Dependence of the strain normal to the plane of Ti2Al2RhRu3 (P4/mmm) on biaxial strain in the (001) plane

A target strain normal to the plane of 1.395 %, with a tolerance of 0.100 %, is set for Ti2Al2RhRu3 (P4/mmm). The required biaxial strain in the (001) plane is located by calculations with PBE in VASP. The available settings are limited to -2, -1, +1 and +2 %.

The search is started at +1 %, where -0.612 % is obtained. Because a crystal that is stretched in a plane usually gets thinner across it, and the value so far is too low, the search was moved to -2 %. A value of 1.460 % was found. The target of 1.395 % is thereby met within the tolerance. No further runs are needed. An interpolation between the runs gives about -1.91 % for exactly 1.395 %.